## Finding the biaxial strain in the (0001) plane that gives AlBN2 (R3m) its target transverse speed of sound

We want the biaxial strain in the (0001) plane at which the transverse speed of sound of AlBN2 (R3m) comes to 6.50 km/s, give or take 0.02 km/s, and we are finding it with PBEsol in Quantum ESPRESSO 7.5. We can carry out the calculations at -1.6, -0.8, 0, +0.8 and +1.6 %, and at no other settings.

First up is the run at −0.8 %, which gives 6.60 km/s. Too high so far. To see which way the value moves, we ran a second point at 0 % and got 6.51 km/s. We are now within the tolerance of the target, so no further runs are needed. In total the search took two runs.